For BaCaTi2O6 (Pm), we search for the pressure that brings the band gap to 2.07 eV, within 0.01 eV. Each run uses PW91 in SIESTA 5.4.2. The available runs use 0, 4, 8 and 12 GPa, and nothing lies in between.

We start at 0 GPa and obtain 2.19 eV. The search starts at the end of the available range, but the value there is too high. As a result, every remaining candidate lies on one side, and 8 GPa comes next. It yields 2.00 eV. Drawing a straight line through the last two results, we expect the target at about 5.1 GPa. The closest setting we can use is 4 GPa, which yields 2.07 eV. That is close enough to the target of 2.07 eV, and the search ends here.